For Al2CoIr (P4/mmm), the strain along [001] under uniaxial stress is sought at which the volume per atom equals 12.486 Å³ to within 0.008 Å³. The runs were made in VASP 6.6.1 with PBEsol. Calculations can be carried out only at the following settings: 0, +1.2, +2.4 and +3.6 %.

A first run was made at +1.2 %, giving 12.424 Å³. The result so far is too low. Given that stretching a crystal usually gives it more volume, the appropriate next setting is +2.4 %, and the value obtained with it is 12.481 Å³. The tolerance is met, so the search is ended here.